## Tuning the in-plane stress of Co3Ni2Si10 (Immm) by biaxial strain in the (001) plane

Calculations with MACE-MPA-0 in MACE are used to find the biaxial strain in the (001) plane at which Co3Ni2Si10 (Immm) attains an in-plane stress of 5.61 GPa, to within 0.60 GPa. Runs can be carried out at -2, -1, +1 and +2 %, and at no other setting.

At −1 %, the initial run gives −3.37 GPa. It is known that more stretching needs more tensile stress. As the result so far is too low, the search moves to +1 %, where the value is 2.96 GPa. By a linear estimate through the last two points, the target lies at about +1.8 %. The next run therefore uses +2 % and gives 5.45 GPa. With the result inside the tolerance, the search is complete after three runs.